Steering the lattice parameter a of Cs2AuBiBr6 (P4/mmm) with the pressure

The lattice parameter a of Cs2AuBiBr6 (P4/mmm) should come to 5.576 Å, within 0.009 Å. The question is which pressure achieves this, and WC calculations in SIESTA settle it. Runs were possible at a fixed set of values, namely 0, 1, 2, 3 and 4 GPa.

We start at 0 GPa. The result is 5.629 Å. The value stands too high at this point. Because pressure usually shortens the lattice parameters, the right move is clear. The search goes to 2 GPa. There it finds 5.527 Å. A straight line through the last two runs reaches the target at about 1.0 GPa. The nearest available setting is 1 GPa, which gives 5.574 Å. This meets the target closely enough, and the search ends.